# Searching crystals that contain sodium for a set band gap

Among 11 crystals that contain sodium, the aim was a band gap of 2.1 eV to within 0.1 eV. Each candidate was calculated in turn with r2SCAN in GPAW. The geometries used here came from an earlier relaxation with PBEsol. The known mean atomic mass of all candidates is given below.

| candidate | structure | mean atomic mass (u) |
|---|---|---|
| NaLiTaNbO6 | R3 | 39.98 |
| NaLi2Sb | Heusler | 39.66 |
| NaMnF4 | Cmmm | 25.65 |
| Na2Zn2SeC | P4mm | 44.62 |
| NaLiH4N2 | Fdd2 | 7.75 |
| NaLiS | half-Heusler | 20.66 |
| Ba6NaLiN2 | P-6m2 | 88.19 |
| Na2WSnO6 | R-3 | 44.45 |
| K2Na2AsCl | Pmn2_1 | 39.09 |
| NaLi3H8N4 | I-4 | 6.74 |
| NaYNi4Si2 | P-6m2 | 50.35 |

We relied on a trend seen earlier for crystals that contain sodium, where those with a higher mean atomic mass mostly had a smaller band gap.

The band gap of NaLiTaNbO6, the first candidate, was 3.6 eV. To bring the value down, we picked NaYNi4Si2, with a higher mean atomic mass of 50.35 u, and obtained 0.0 eV. A straight line through the last two results put the target at a mean atomic mass of about 44.30 u. Of those left, Na2WSnO6 came nearest, at 44.45 u, and gave 3.4 eV. Following a straight line through the last two points to a mean atomic mass of about 46.71 u, we chose Na2Zn2SeC (44.62 u). The result was 0.9 eV. The results from four runs and the search rule narrowed the mean atomic mass of the wanted crystal to between 44.45 u and 44.62 u. No untried candidate fell inside those bounds, so the search ended without a find. The closest value obtained was 0.9 eV, for Na2Zn2SeC.